## Determination of the biaxial strain in its plane that yields a prescribed ionisation energy in As2Te3 (single layer)

A sequence of runs with LDA+SOC in GPAW is carried out to identify the biaxial strain in its plane at which the ionisation energy of As2Te3 (single layer) equals 4.99 eV within 0.01 eV. Prior to these calculations, the structures were relaxed with PBEsol. The settings considered here are restricted to -0.8, 0, +0.8 and +1.6 %.

The first run, at 0 %, yields 4.91 eV. Since the value is too low and the direction of change is not yet known, a second calculation is carried out at +1.6 %, yielding 5.06 eV.

From a straight line through the two most recent results, the target is expected at about +0.85 %. The run is made at +0.8 %, the nearest available setting, and gives 5.00 eV. The target is thus reached within the tolerance, and the search was completed after three runs.